Which of 11 crystals of space group P3m1 has a Young's modulus of 65 GPa, within 5 GPa? To answer this, RPBE calculations are run in SIESTA on one candidate after another.

The mean nearest-neighbour distance of each candidate, known from earlier calculations, is listed in the table below.

```
candidate   mean nearest-neighbour distance (Å)
CdGeN2                                    1.980
MgGeN2                                    1.923
In2AsP                                    2.649
BeCdSeS                                   2.343
AlGaInP3                                  2.432
B2PN                                      1.708
Al2PN                                     2.051
ZnCd2Te2S                                 2.706
Al3SbAs2                                  2.543
CdHgSeS                                   2.655
MgCd3Se2S2                                2.608
```

The choice was guided by a trend seen in earlier results for crystals of space group P3m1, namely that a larger mean nearest-neighbour distance mostly comes with a lower Young's modulus.

The first candidate is CdGeN2, and its Young's modulus comes out as 99 GPa. The value exceeds the target, and the search therefore moves to a larger mean nearest-neighbour distance. For Al2PN, with a mean nearest-neighbour distance of 2.051 Å, the result is 143 GPa. Against the rule of thumb, Al2PN lies further from the target than the previous candidate. Evidently the mean nearest-neighbour distance is not all that counts, and further candidates are considered. Since the result lies above the target, the next candidate should have a larger mean nearest-neighbour distance. This is AlGaInP3, with 2.432 Å, and its calculation gives 101 GPa. With the result too high, Al3SbAs2 is chosen next for its larger mean nearest-neighbour distance of 2.543 Å. It gives 89 GPa. As this is above the target, the next candidate is In2AsP, whose mean nearest-neighbour distance of 2.649 Å is larger. Its calculation yields 67 GPa. With this result the search is complete: this crystal is the one that was looked for, and it took five runs to find it.